Quantum ESPRESSO calculations with PBEsol guide the search. The target is a phonon-limited electron mobility at 300 K of 166.72 cm²/(V s) for Zr2SN2 (P-3m1), within 3.00 cm²/(V s). We vary the biaxial strain in the (0001) plane. The mobility also draws on other calculations: HSE06 bands from VASP, and GGA electron–phonon couplings from Quantum ESPRESSO. Our data set gives results at -1.5, 0, +1.5 and +3 % only.

Run one uses 0 % and yields 208.35 cm²/(V s). The result lies too high. A single run cannot show the trend. We test -1.5 % and get 234.27 cm²/(V s). Fit a straight line to the last two points. It predicts the target at about +2.4 %. At +3 %, the nearest setting, we obtain 166.64 cm²/(V s). This is close enough. We end the search here.